This section asks which of 10 crystals that contain selenium reaches a band gap of 2.19 eV, to within 0.07 eV. Candidates are calculated one by one with GLLB-SC in GPAW 26.7.0. Each crystal structure had first been relaxed using PBE.

The candidates and their known mean atomic masses are listed below.

\begin{tabular}{lrr}
\hline
candidate & structure & mean atomic mass (u) \\
\hline
Zn2CdSeS2 & I-4m2 & 64.4 \\
Ge6Sn3Te3Se2S4 & Cm & 81.2 \\
BeCd2SeS2 & P3m1 & 62.8 \\
CdSeO4 & Cmcm & 42.6 \\
Zn3CdHgPbSe6 & Cm & 99.2 \\
Mg2Cd2TeSe3 & Pmm2 & 79.7 \\
Hg2GeSe4 & I-4 & 112.8 \\
Mg2GeSe4 & I-4 & 62.4 \\
ZnCd2TeSeS & Pmm2 & 88.1 \\
ZnSe & wurtzite & 72.2 \\
\hline
\end{tabular}

Among crystals that contain selenium, a higher mean atomic mass mostly goes with a smaller band gap, as earlier results show. The search uses this to choose the next candidate.

The first calculation is for Hg2GeSe4. It yields a band gap of 0.99 eV.

A result that is too low calls for a lower mean atomic mass. The candidate ZnCd2TeSeS has 88.1 u. It yields 1.12 eV.

Being below the target, this calls for a candidate with a lower mean atomic mass. Zn2CdSeS2, at 64.4 u, gives 2.33 eV.

The result is above the target. The next candidate, ZnSe, has a higher mean atomic mass of 72.2 u and gives 2.16 eV.

This value is within the tolerance. The search thus ends after four runs with this crystal.